Tuning the lattice parameter c of AlB5P3N3 (Amm2) by pressure

Goal: find the pressure at which the lattice parameter c of AlB5P3N3 (Amm2) equals 16.0516 Å to within 0.0040 Å. Method: r2SCAN+rVV10 calculations in VASP 6.6.1. For this question, the set of allowed settings is fixed: 0, 1.5, 3 and 6 GPa.

The first setting tried is 0 GPa, which gives 16.0699 Å.

At this point the result is too high. It is known that pressure usually shortens the lattice parameters. Applying this, the next setting is 3 GPa, and the run gives 16.0314 Å.

A linear estimate from the last two runs puts the target near 1.4 GPa. We use the closest available setting, 1.5 GPa. It gives 16.0490 Å.

The value is close enough to the target of 16.0516 Å, so no further run is needed.